### The pressure at which HfWN2 (P-6m2) attains a prescribed volume per atom

The volume per atom of HfWN2 (P-6m2) is to be brought to 10.77 Å³, within 0.01 Å³, by choosing the pressure. Calculations use r2SCAN in the unnamed code. Only the settings 0, 2, 4 and 8 GPa are available for calculation.

Starting at 0 GPa, the result is 10.84 Å³.

The search has so far given a value that is too high. We used the fact that pressure lowers the volume per atom to choose the next setting. That setting is 2 GPa. The result is 10.77 Å³.

This is within the tolerance. The search is complete.